**Selection of a crystal from crystals with the zinc-blende structure by its electronic permittivity**

An electronic permittivity of 9.15, with a tolerance of 0.20, is to be found among 11 crystals with the zinc-blende structure. Each candidate is calculated separately with PBE+D3(BJ) in Quantum ESPRESSO. All structures were relaxed with PBEsol before these calculations were carried out. Earlier calculations provide band gap for all candidates, as summarised below.

| candidate | band gap (eV) |
|---|---|
| GaP | 1.586 |
| BN | 4.481 |
| BeTe | 1.910 |
| BSb | 0.745 |
| AlP | 1.595 |
| BP | 1.234 |
| SiC | 1.370 |
| BeSe | 2.612 |
| BAs | 1.183 |
| AlN | 3.309 |
| ZnS | 2.215 |

For crystals with the zinc-blende structure, earlier results show that a larger band gap mostly goes with a lower electronic permittivity. This was used to guide the choice.

The search begins with BAs. Its electronic permittivity comes out as 9.75. Too high a value is obtained, so the search moves to a larger band gap. SiC, at 1.370 eV, gives 6.94. As the result is below the target, BP was chosen next for its smaller band gap (1.234 eV). This gives 9.15. This is therefore the crystal that was being looked for, with the target of 9.15 met within tolerance.